Calculations with PBE in Quantum ESPRESSO 7.5 determine the strain along [100] under uniaxial stress at which AgW2 (Fmmm) has a Fermi velocity of 5.04 ×10⁵ m/s, to within 0.01 ×10⁵ m/s. Runs are available only at -1.5, -0.75, 0, +0.75 and +1.5 %.

The search begins at 0 %, with a result of 4.98 ×10⁵ m/s. This is below the target. To find which way to go, a second run follows at +0.75 %. It gives 5.04 ×10⁵ m/s. The target is 5.04 ×10⁵ m/s, and this result is within tolerance. The search ends after two runs.